The question considered here is which biaxial strain in its plane gives Ge2P2Te (single layer) a mean nearest-neighbour distance of 2.3947 Å, to within 0.0020 Å. It is answered with PBEsol calculations carried out in VASP. The set of settings at which calculations were possible is limited to -2.4, -1.2, 0, +1.2 and +2.4 %.

The first calculation, at 0 %, gives 2.4173 Å. The value obtained so far is too high. Since stretching a crystal usually moves its atoms apart, the next run uses -2.4 %, which gives 2.3950 Å. The result is therefore within the tolerance, and the search concludes.